I tried to determine the biaxial strain in the (0001) plane at which FeSn (P6/mmm) reaches a mean nearest-neighbour distance of 2.6430 Å, allowing a deviation of 0.0030 Å. All runs were done with PBE in VASP 6.6.1. Runs were possible only at -1.2, 0, +1.2 and +2.4 %, so I had to choose from these values.

I started at 0 % and got 2.6640 Å. Because stretching a crystal usually moves its atoms apart, and my value was too high, I tried -1.2 % next and obtained 2.6426 Å. The result is within the tolerance, which ended the search after two runs. If I interpolate between the runs, exactly 2.6430 Å would be reached at about -1.18 %.